Identifying a crystal with a given electron affinity among films that contain phosphorus

Using PBE in VASP, we calculate the electron affinity of 11 films that contain phosphorus one by one until a value of 4.064 eV, within 0.050 eV, is found. Prior to these calculations, the structures were relaxed with PBEsol. For each candidate, the band gap from earlier calculations is given in the table below.

```
candidate         crystal structure                    film  band gap (eV)
Cd2P3I(001)                    C2/c                   3.7 Å          1.293
Al6SbAs2P3(100)                  C2                  18.0 Å          0.789
Al2GaP3(11-20)                 P3m1                   5.8 Å          0.457
Al3In2P5(100)                  Imm2                   8.0 Å          1.517
Al5InP6(010)                     Cm                   5.9 Å          0.516
MgZnPI(11-20)                  P3m1                   8.5 Å          1.645
CdGeP2(110)                   I-42d                   4.0 Å          1.270
ZnGeP2(110)                   I-42d                   7.7 Å          0.651
Al2PN(11-20)                    R3m                   8.6 Å          0.706
Cd4BiPCl2(11-20)                  –  9 Å, Bi at the surface          0.718
GaInP2(110)                   I-42d                   8.0 Å          1.306
```

For films that contain phosphorus, earlier results indicate that the electron affinity is mostly smaller when the band gap is larger. The search makes use of this. We start with ZnGeP2(110), which gives 4.625 eV. Since the result is too high, the next candidate should have a larger band gap. We choose CdGeP2(110), with 1.270 eV, and obtain 4.351 eV. The value exceeds the target, so we turn to a larger band gap and calculate Al3In2P5(100) (1.517 eV), which yields 4.070 eV. This crystal matches the target of 4.064 eV within the tolerance and is the one that was looked for.